Which of 14 crystals of space group R3m has a mean nearest-neighbour distance of 2.540 Å, within 0.030 Å? To answer this, the mean nearest-neighbour distance is computed with LAK, using VASP, for one candidate at a time. The mean atomic mass of each candidate is already known and is listed in the table below.

| candidate | mean atomic mass (u) |
|---|---|
| MgZnO2 | 30.4 |
| YAlN2 | 36.0 |
| InBSb2 | 92.3 |
| MgHgSe2 | 95.7 |
| ZrNbCN | 52.5 |
| HfTa2MoC4 | 85.5 |
| AlInCdO4 | 45.5 |
| ScGaO3 | 32.5 |
| CuSiAsS | 49.7 |
| Ga2AsP | 61.3 |
| HfGeO3 | 59.8 |
| Zn3AlInO6 | 39.4 |
| AlGa2InSb4 | 96.0 |
| Mg2TeSe | 63.8 |

For crystals of space group R3m, earlier results show a general trend: where the mean atomic mass is higher, the mean nearest-neighbour distance is mostly larger. This trend guides the choice.

Starting with YAlN2, the search obtains a mean nearest-neighbour distance of 1.998 Å. Because the last result is too low, the search moves to a crystal with a higher mean atomic mass, namely HfTa2MoC4 (85.5 u). The result is 2.239 Å. Since the result is below the target, a crystal with a higher mean atomic mass is chosen next. This is AlGa2InSb4, whose mean atomic mass is 96.0 u, and its result is 2.731 Å. From the last two results, a linear estimate puts the target at a mean atomic mass of about 91.9 u. The best match among the remaining candidates is InBSb2, with 92.3 u. It gives 2.479 Å. The result lies below the target, so the search turns to MgHgSe2, whose mean atomic mass of 95.7 u is higher. Its calculated value is 2.624 Å. The search ended without a match. Judging from the results so far and the rule that guided the search, the sought crystal should have a mean atomic mass between 92.3 u and 95.7 u, but none of the untried candidates falls in that range. The closest result, 2.479 Å, belonged to InBSb2.